At which pressure does the volume per atom of In2Cu (Amm2) reach 21.118 Å³, within 0.040 Å³? This is answered here by calculations with PET-OMAD-S in UPET 0.3.1. For reference, the available settings are 0, 0.5, 1, 1.5 and 2 GPa, and no others.

Starting at 0 GPa, the calculation gives 21.394 Å³. So far the result is too high, and pressure lowers the volume per atom. The search therefore continues with 0.5 GPa, and the value becomes 21.197 Å³. The target is still ahead in the same direction. A run at 1 GPa gives 21.011 Å³. No setting meets the target of 21.118 Å³. The neighbouring settings 0.5 GPa and 1 GPa give results on either side of it, and both fall outside the tolerance. Of these, 0.5 GPa comes closest at 21.197 Å³. Interpolating linearly, the target would be reached at about 0.71 GPa.

The following table gathers these runs in the sequence in which they were performed.

```
pressure (GPa),volume per atom (Å³)
0,21.394
0.5,21.197
1,21.011
```